### Search among crystals that contain lithium for a target density

The target was a density of 3.025 g/cm³, within 0.200 g/cm³, among 11 crystals that contain lithium. Calculations used rSCAN in VASP, one candidate at a time.

Each candidate's mean atomic mass was available in advance and is tabulated here.

| candidate | structure | mean atomic mass (u) |
|---|---|---|
| Li5NCl2 | R-3m | 15.0 |
| Li3Sb | P6_3/mmc | 35.6 |
| LiGa2Rh | Heusler | 62.3 |
| LiPF4 | P-43m | 19.0 |
| Li2AlGaO4 | C2/m | 21.8 |
| Li6Br3N | Fm-3m | 29.5 |
| LiPb | CsCl type | 107.1 |
| LiHg2Si2 | P4/mbm | 92.9 |
| LiC6 | P6/mmm | 11.3 |
| LiNbO3 | P4mm | 29.6 |
| LiHF2 | R-3m | 11.5 |

Earlier data on crystals that contain lithium linked a higher mean atomic mass with a higher density in most cases. This relation, limited to crystals that contain lithium, directed the search. Candidate 1, LiGa2Rh, gave a density of 7.655 g/cm³. Too high. A lower mean atomic mass was sought, and LiHF2, at 11.5 u, gave 2.344 g/cm³. Linear estimate of the mean atomic mass at the target: about 18.0 u. Nearest remaining candidate: LiPF4 (19.0 u). Result: 2.411 g/cm³. The result lay below the target. The next candidate, Li6Br3N, had a higher mean atomic mass (29.5 u) and gave 2.736 g/cm³. A linear estimate from the last two results placed the target near a mean atomic mass of 38.8 u. The closest candidate left was Li3Sb, at 35.6 u, which gave 2.978 g/cm³. It matched 3.025 g/cm³ within the tolerance, which identified it as the crystal looked for. The search took five runs.